# Search over strain along [001] under uniaxial stress for a given mean nearest-neighbour distance in AlAs (zinc blende)

Calculations with PBEsol in Quantum ESPRESSO 7.5 serve to determine the strain along [001] under uniaxial stress at which AlAs (zinc blende) reaches a mean nearest-neighbour distance of 2.469 Å, within 0.001 Å. Calculations can be carried out only at the following settings: 0, +1.5, +3 and +4.5 %.

At 0 %, the first run gives 2.459 Å. Physically, stretching a crystal usually moves its atoms apart. The value so far being too low, the next run uses +1.5 % and produces 2.464 Å. Using a straight line through the last two runs, the estimate is about +3.0 %. The nearest setting, +3 %, yields 2.469 Å. That result lies within the tolerance, so the search stops here after three runs.